# Searching crystals of space group P3m1 that contain nitrogen for a target density

Among 16 crystals of space group P3m1 that contain nitrogen, we search for one whose density is 10.0 g/cm³ within 0.3 g/cm³. The candidates are calculated one by one with PBE, using Quantum ESPRESSO 7.5.

We start from the known mean atomic mass of each candidate, listed here.

| candidate | mean atomic mass (u) |
|---|---|
| ZnSnN2 | 53 |
| HfNb2V3N6 | 50 |
| GaAlN2 | 31 |
| Ta2V3CN4 | 58 |
| TiTaNb4N6 | 57 |
| Ti2VCN2 | 31 |
| Al3As2N | 41 |
| YGa2B3N6 | 29 |
| Ga5InN6 | 46 |
| AlInBN3 | 32 |
| HfTaNb4N6 | 68 |
| TaMoCN | 76 |
| ZrTi3Nb2N6 | 42 |
| ZrHfN2 | 74 |
| Al2AsN | 36 |
| Ti2CrCN2 | 31 |

Earlier results for crystals of space group P3m1 that contain nitrogen show that those with a higher mean atomic mass mostly also have a higher density. We used this to guide the choice of candidates. First we calculate TaMoCN and obtain 11.7 g/cm³. Since the value is too high, the next choice is HfTaNb4N6, with a lower mean atomic mass of 68 u. Its result is 10.3 g/cm³. This is the crystal we were looking for, so the search ends here.